Aim: among 13 crystals of space group Pmmm, find one with a density of 2.834 g/cm³, within 0.200 g/cm³. Candidates are calculated one by one with PBE in VASP. Each candidate's mean atomic mass is known beforehand and listed below.

```
candidate  mean atomic mass (u)
GaN                       41.87
Nb3CdB                    80.39
Si5C                      25.41
GaAs                      72.32
Si3Se2                    48.44
HfC4                      45.31
Zr2TeSe                   97.25
Se                        78.97
Li4TmGe                   44.89
Si3Ge                     39.22
Al5Cu3                    40.69
Mg2BeSeO2                 28.10
Si                        28.09
```

Among crystals of space group Pmmm, those whose mean atomic mass is higher have mostly shown a higher density in earlier results. The search uses this as a guide.

First up is Se, at 4.574 g/cm³. The result is too high. Next comes Si3Se2, whose mean atomic mass is lower (48.44 u). It gives 3.650 g/cm³. This is too high. The next candidate should have a lower mean atomic mass. Si3Ge, at 39.22 u, gives 4.048 g/cm³. The result for Si3Ge moved away from the target, against the rule of thumb, so mean atomic mass is not all that counts. The search goes on. To come down, the next choice is Si5C, whose mean atomic mass of 25.41 u is lower. It gives 2.934 g/cm³. The result for Si5C, 2.934 g/cm³, lies close enough to 2.834 g/cm³. This took four runs.